The question here concerns Ga3B2N5 (I-4m2): for what shear strain between [001] and [110] is its mean nearest-neighbour distance equal to 1.7726 Å, within 0.0010 Å? I address it with SevenNet-l3i5, as implemented in SevenNet. The available data are limited to the settings 0, +1.5, +3 and +4.5 %.

I started the search at +4.5 %, where the value comes out as 1.7491 Å. I began at one end of the range of settings, and the result there was too low. All remaining candidates lie on the opposite side, so the second run uses +1.5 %. It gives 1.7650 Å.

Drawing a straight line through the two most recent points, I expect the target at about +0.1 %. The nearest setting I can use is 0 %, giving 1.7728 Å. The result falls within the tolerance, and three runs were enough to reach it.

Every run mentioned above is listed in the next table, in the sequence in which I carried them out.

| strain (%) | mean nearest-neighbour distance (Å) |
|---|---|
| 4.5 | 1.7491 |
| 1.5 | 1.7650 |
| 0 | 1.7728 |